For CsRbSiI5Br (Imm2), the aim was to find the biaxial strain in the (001) plane at which the band gap reaches 0.312 eV, to within 0.006 eV. The calculations were made with PBE in GPAW 26.7.0. The calculations used crystal structures that had previously been relaxed with r2SCAN. As it stands, we can compute results at 0, +0.8, +1.6 and +2.4 % and at no other settings.

The first run, at +0.8 %, gave 0.378 eV.

Since the value was too high and the direction was not yet known, I made a second run at 0 %, obtaining 0.312 eV.

As this is within the tolerance, no further runs were needed. The search took two runs in total.